# Finding the right strain along [100] under uniaxial stress for a chosen transverse strain in KLaSn2O6 (P4/mmm)

We look for the strain along [100] under uniaxial stress that gives KLaSn2O6 (P4/mmm) a transverse strain of −0.23 %, within 0.05 %. Each run is a vdW-DF-cx calculation in SIESTA. Runs were possible at a fixed set of settings only. These were -2.4, -1.2, +1.2 and +2.4 %.

The first run is at −1.2 %. It gives 0.26 %. It is known that a crystal that is stretched in one direction usually shrinks across it. With the value too high, the search turns to +2.4 %. The result there is −0.47 %. Fitting a straight line to the last two runs gives about +1.2 %. So the next run is at +1.2 %. It gives −0.24 %. The target is reached, and the search ends after three runs.